Which of these 12 crystals of three elements has a band gap of 2.73 eV, to within 0.08 eV? We work through them one at a time with PBE0@PBE in GPAW. Before these calculations, all structures had been relaxed with rev-vdW-DF2.

The candidates and their known mean atomic mass are listed in the table below.

| candidate | mean atomic mass (u) |
|---|---|
| Ge4Se3S (P-1) | 69.94 |
| HfSnO3 (R-3) | 69.04 |
| Sn3PbO4 (Cm) | 78.42 |
| SnPbO2 (P4mm) | 89.48 |
| Pb3TeO6 (Cmcm) | 84.52 |
| Y2Ge2Te5 (P-3m1) | 106.79 |
| Ga2Cd2O5 (P-3m1) | 49.36 |
| InB2N3 (Fmm2) | 29.74 |
| W2SeS3 (P2/m) | 90.47 |
| MgSn2O3 (P4/nmm) | 51.62 |
| PtSnS4 (C2/m) | 73.67 |
| Ge2TeS (Pmc2_1) | 76.23 |

Earlier results for crystals of three elements show that those with a higher mean atomic mass mostly have a smaller band gap. We use this to guide the choice among the candidates. The first candidate is Ge2TeS. Its band gap comes out as 1.69 eV. Too low. The next candidate is Ga2Cd2O5, with a lower mean atomic mass of 49.36 u, and it gives 2.70 eV. That meets the target of 2.73 eV within the tolerance, and the search stops here.